Calculations with CHGNet 0.3.0+D3(BJ) in the chgnet package were used to determine at which biaxial strain in the (0001) plane the mean nearest-neighbour distance of ZrSnSe3S (P3m1) came to 2.6657 Å, within 0.0004 Å. Runs were possible at -1, 0, +1 and +2 % and at no intermediate or further settings.

A first run was made at 0 % and gave 2.6599 Å. The value so far was too low. Since stretching a crystal usually moves its atoms apart, the next run used +1 %, which gave 2.6642 Å. That step moved towards the target without reaching it, and a run further on, at +2 %, gave 2.6655 Å. The result lay within the tolerance of the target, so the search for 2.6657 Å was complete after three runs.

The complete sequence of runs is summarised in the table that follows.

\begin{tabular}{lr}
\hline
strain (\%) & mean nearest-neighbour distance (Å) \\
\hline
0 & 2.6599 \\
1 & 2.6642 \\
2 & 2.6655 \\
\hline
\end{tabular}